Calculations with r2SCAN in the unnamed plane-wave code are used to identify which of 11 crystals of space group I2_12_12_1 has a maximum zone-centre phonon frequency without LO shift of 352.49 cm⁻¹, within 10.00 cm⁻¹. The candidates are treated one at a time. For each candidate, the mean nearest-neighbour distance has been obtained in earlier calculations. These values are as follows.

| candidate | mean nearest-neighbour distance (Å) |
|---|---|
| ZnSnAsP | 2.44 |
| CdSiAsP | 2.37 |
| LiInSeS | 2.48 |
| LiGaSeS | 2.36 |
| GaInAsN | 2.18 |
| Zn2HgSe3 | 2.53 |
| ZnSiAsP | 2.32 |
| AlAgSeS | 2.37 |
| Zn2HgS3 | 2.41 |
| MgSiAsP | 2.36 |
| Zn2HgTe3 | 2.72 |

The choice is guided by earlier results for crystals of space group I2_12_12_1, in which those with a larger mean nearest-neighbour distance mostly have a lower maximum zone-centre phonon frequency without LO shift.

The search begins with MgSiAsP, which gives 463.55 cm⁻¹. The result lies above the target. Moving to a larger mean nearest-neighbour distance, the next candidate is LiInSeS, at 2.48 Å, and it gives 355.70 cm⁻¹. This identifies the crystal sought, after two runs.